The question here is at which biaxial strain in the (10-10) plane the minimum direct gap of AlN (wurtzite) reaches 4.42 eV, within 0.01 eV. We answer it with MS2 calculations in GPAW. Before these calculations, all structures were relaxed with PBE. The available settings are -1, -0.5, 0, +0.5 and +1 %, and no others can be run.

At +1 %, the first calculation gives 4.32 eV.

The first run already used the setting at one end of the range, and the result came out too low. That leaves only the settings on one side, so the next run uses 0 %, which gives 4.41 eV.

The target of 4.42 eV is met within the tolerance, and the search ends here.